Finding the biaxial strain in the (100) plane that gives Sr2PdO3 (Immm) the strain normal to the plane we want

Here we're looking for the biaxial strain in the (100) plane that gives Sr2PdO3 (Immm) a strain normal to the plane of −0.71 %, within 0.09 %. The calculations are done with PBE in CP2K. Keep in mind that the choices are -1.5, -0.75, +0.75 and +1.5 %. We can't do a run at any other setting.

Our first run is at −0.75 %, and it comes out at 0.49 %. So far the result is too high. The physics helps here: a crystal that is stretched in a plane usually gets thinner across it. Following that, we pick +0.75 %, which comes out at −0.45 %. From a straight line through the last two runs, the target should be around +1.16 %. We run at +1.5 %, the nearest available setting, and get −0.88 %. So the search ends without a match. The settings +0.75 % and +1.5 % sit next to each other and bracket −0.71 %, yet both miss the tolerance. The best we have is +1.5 % with −0.88 %, and interpolating linearly puts the target at roughly +1.20 %.

The table below lists every run described so far, in the order it was made.

```
strain (%),normal strain (%)
-0.75,0.49
0.75,-0.45
1.5,-0.88
```